Here we want to know what biaxial strain in the (100) plane brings the strain normal to the plane of CoNiSi4 (Pmmn) to 1.39 %, within a tolerance of 0.30 %. Each step is a calculation with MACE-MPA-0 using MACE. In this tutorial, the only settings we can run are -3, -1.5, +1.5 and +3 %.

As a first run, we take +3 %. This gives −2.73 %.

So far the value is too low. Since a crystal that is stretched in a plane usually gets thinner across it, the next setting should lie on the side this points to, so we try +1.5 %. It gives −1.36 %.

Next, we draw a straight line through the last two points. It meets the target near −1.5 %, so we run at −1.5 %, the closest setting, and get 1.42 %.

This result is close enough to the target of 1.39 %, and the search stops here after three runs.

Here is a summary of all the runs, arranged in the order in which they were performed.

| strain (%) | normal strain (%) |
|---|---|
| 3 | −2.73 |
| 1.5 | −1.36 |
| −1.5 | 1.42 |